This search targets an effective electron mass of 0.79 mₑ, within 0.01 mₑ, for TiSnO3 (Amm2), varying the pressure. All runs use PBEsol in GPAW 26.7.0. Runs can be performed at 0, 2.5, 5 and 10 GPa, and at no other setting.

The search starts at 2.5 GPa, with a result of 0.90 mₑ. Too high so far. The direction cannot be inferred from a single run, so the next run is at 10 GPa, with a result of 0.78 mₑ. This meets the target within the tolerance. In total, two runs were needed.